Which biaxial strain in the (001) plane gives WB4 (Immm) a strain normal to the plane of −1.04 %, within 0.10 %? We answer this with MACE-MPA-0 calculations in MACE. Here the calculation accepts only a few settings, namely -1.5, -0.75, +0.75 and +1.5 %.

The first run, at −1.5 %, gives 1.15 %. The value so far is too high. Since a crystal that is stretched in a plane usually gets thinner across it, we move to +0.75 %, which gives −0.53 %. If we draw a straight line through the last two results, it hits the target near +1.43 %. At +1.5 %, the nearest setting, we obtain −1.05 %. This is within the tolerance, so the search stops here.